This brief looks among 10 crystals that contain oxygen for one with a net spin moment per atom of 0.693 μB, with a tolerance of 0.030 μB. Runs use r2SCAN+D3(BJ) in VASP, one candidate at a time.

I start from the volumes per atom of the candidates, which earlier calculations provide:

| candidate | structure | volume per atom (Å³) |
|---|---|---|
| CuSiH12N2O6 | P-1 | 6.623 |
| Nd2TeO2 | P-3m1 | 20.735 |
| Sr2FeClO3 | P4/nmm | 15.677 |
| MnH4SCl2O | C2 | 14.644 |
| CuSiO3 | Pmma | 11.211 |
| CuPbH12N2O6 | P-1 | 7.775 |
| CuAs2O4 | P4_2/mbc | 14.425 |
| CuSnH12N2O6 | P-1 | 7.484 |
| CuH4Cl2O2 | Pmna | 11.783 |
| Al2CuO4 | spinel | 9.304 |

Within crystals that contain oxygen, earlier results link a larger volume per atom to a larger net spin moment per atom in most cases. I let this steer the search.

The first candidate is Nd2TeO2, and its net spin moment per atom comes out as 1.200 μB. Too high. I pick MnH4SCl2O, with a smaller volume per atom of 14.644 Å³, and get 0.556 μB. Drawing a straight line through the last two points, I expect the target at a volume per atom of roughly 15.940 Å³. I pick Sr2FeClO3 (15.677 Å³) and get 0.697 μB. This crystal meets the target, which ends the search after three runs.